### Matching a wanted lattice parameter c for Ru (hcp) by adjusting the pressure

The task is to find the pressure that puts the lattice parameter c of Ru (hcp) at 4.332 Å, with a tolerance of 0.003 Å. We calculate with GFN1-xTB, using tblite. The available settings are 0, 2.5, 5, 7.5 and 10 GPa. There are no runs at any other setting.

The first calculation, at 0 GPa, yields 4.348 Å. The value so far is too high. Since pressure usually shortens the lattice parameters, the next setting to try is 5 GPa, on the side that this points to. It gives 4.320 Å. On a straight line through the last two results, the target sits at about 2.9 GPa. At 2.5 GPa, the nearest setting, we get 4.333 Å. Inside the tolerance. The search finishes after three runs.